Which biaxial strain in the (001) plane gives MnFeNi2 (Pmmm) the wanted mean nearest-neighbour distance

This entry searches for the biaxial strain in the (001) plane at which MnFeNi2 (Pmmm) has a mean nearest-neighbour distance of 2.400 Å, within 0.006 Å. All runs use PBEsol in the unnamed code. Runs are available only at -3.6, -2.4, -1.2 and 0 %.

The search starts at 0 %. The result is 2.458 Å. The value is too high, and stretching a crystal usually moves its atoms apart. So -1.2 % comes next. It gives 2.446 Å. Right direction, but not far enough. So the next run is at -2.4 %. Result: 2.417 Å. A linear estimate from the last two runs puts the target at about -3.1 %. The next run is at -3.6 %, the nearest setting. Result: 2.387 Å. Settings -3.6 % and -2.4 % bracket the target of 2.400 Å. Both miss the tolerance. -3.6 % comes closest, with 2.387 Å. The target would be reached at about -3.1 % on a straight line between them.

For reference, the table repeats all runs in the order they were carried out.

```
strain (%)	mean nearest-neighbour distance (Å)
0	2.458
-1.2	2.446
-2.4	2.417
-3.6	2.387
```